Among 9 crystals of three elements, one with a minimum direct gap of 3.0 eV, within 0.1 eV, is sought. The minimum direct gap is obtained with PW91 in GPAW 26.7.0, one candidate per run. All structures had previously been relaxed with PBE.

For each candidate, the mean atomic mass is available in advance:

\begin{tabular}{lr}
\hline
candidate & mean atomic mass (u) \\
\hline
HfSnO4 (P-4m2) & 60.2 \\
CdZnS2 (P6\_3mc) & 60.5 \\
HfTiO4 (P-4m2) & 48.4 \\
Na4AgCl5 (Immm) & 37.7 \\
CaY2S4 (spinel) & 49.4 \\
TiSiO4 (C222\_1) & 23.3 \\
AlGaO3 (R3) & 28.9 \\
Ca3PbF8 (Cmmm) & 40.0 \\
MgZnTe2 (P3m1) & 86.2 \\
\hline
\end{tabular}

The candidates are crystals of three elements. For such crystals of three elements, earlier results link a higher mean atomic mass with a smaller minimum direct gap in most cases. The choice relies on this link.

1. The first candidate is MgZnTe2, with a minimum direct gap of 1.2 eV.
2. The result is too low, so the next candidate has a lower mean atomic mass: HfSnO4, at 60.2 u. It gives 1.8 eV.
3. To bring the value up, Na4AgCl5 is calculated next, with a lower mean atomic mass of 37.7 u. It yields 3.0 eV.

This crystal meets the target, which ends the search.